Using GPAW with HSE06@PBE, candidates from 14 films with (110) faces are calculated one by one until one has an ionisation energy of 6.304 eV within 0.200 eV. All crystal structures had been relaxed with PBEsol before these calculations.

Listed below is the band gap for each candidate, taken from earlier calculations.

```
candidate          crystal structure                     film  band gap (eV)
GaAlN2(110)                   P4/mmm                    6.2 Å           1.57
Mg2Si(110)              antifluorite                   11.2 Å           0.74
MgSiN2(110)                    I-42d                    8.1 Å           3.84
MgPbSe2(110)                       –   9 Å, Mg at the surface           1.75
Si(110)                      diamond         11.5 Å, H-capped           1.59
Hg3SeS2(110)                       –  12 Å, Se at the surface           1.03
CsBr(110)                  CsCl type                   15.0 Å           5.06
LiI(110)                   rock salt                    4.2 Å           4.66
SnO2(110)                     rutile                    6.8 Å           2.64
Al2SbAs(110)                       –   9 Å, As at the surface           1.42
Ga2AsP(110)                    I-42d                    9.8 Å           1.44
Li3Al3Cl2F10(110)                  –   9 Å, Cl at the surface           6.78
HfNF(110)               half-Heusler                    5.4 Å           4.03
Be3Te2Se(110)                      –  12 Å, Se at the surface           2.36
```

For films with (110) faces, a larger band gap has mostly gone with a higher ionisation energy in earlier results. The choice is guided by that.

With Mg2Si(110) as the starting point, the result is 4.236 eV. That is too low, so a crystal with a larger band gap is next: MgSiN2(110), whose band gap is 3.84 eV. It gives 6.245 eV. The search ends here, after two runs: this crystal meets the target, 6.304 eV.